We have 16 films that contain magnesium. We want one with a band gap of 1.0 eV, give or take 0.1 eV. Each candidate is calculated in turn with PBEsol in VASP. The mean nearest-neighbour distance of every candidate is known from earlier calculations. Here they are.

| candidate | crystal structure | film | mean nearest-neighbour distance (Å) |
|---|---|---|---|
| MgZnHg3Te5(100) | Imm2 | 4.5 Å | 2.6933 |
| Mg3Zn2In(001) | – | 14 Å, In at the surface | 2.7670 |
| MgCdTeS(11-20) | P3m1 | 6.5 Å | 2.5060 |
| MgZn2S3(11-20) | P3m1 | 5.8 Å | 2.2888 |
| MgAu(110) | CsCl type | 13.8 Å | 2.7944 |
| MgZn3O4(11-20) | P3m1 | 6.5 Å | 1.9053 |
| BaMgC2O6(11-20) | R-3m | 10.1 Å | 1.4987 |
| MgTa2O6(100) | P4_2/mnm | 4.7 Å | 1.8833 |
| CaMg2Sb2(0001) | P-3m1 | 22.4 Å | 2.8949 |
| MgCd3O4(010) | Amm2 | 4.3 Å | 2.0518 |
| MgS(11-20) | wurtzite | 14.1 Å | 2.4099 |
| Mg4TeSe3(010) | Cm | 4.3 Å | 2.5345 |
| SrMg2CO(11-20) | P3m1 | 5.6 Å | 2.1727 |
| MgZrSb2(11-20) | R-3m | 6.0 Å | 2.8681 |
| CaLi4MgSi2(11-20) | R3m | 11.2 Å | 2.6148 |
| Sr5Mg(10-10) | R32 | 8.1 Å | 3.6106 |

Earlier results on films that contain magnesium help here. Where the mean nearest-neighbour distance is larger, the band gap is mostly smaller. The next candidate is chosen on this basis.

Starting with MgS(11-20), we obtain 3.4 eV.

The result is too high. CaMg2Sb2(0001) has a larger mean nearest-neighbour distance, namely 2.8949 Å. It comes out at 1.0 eV.

This is the crystal we wanted. No further candidates are needed.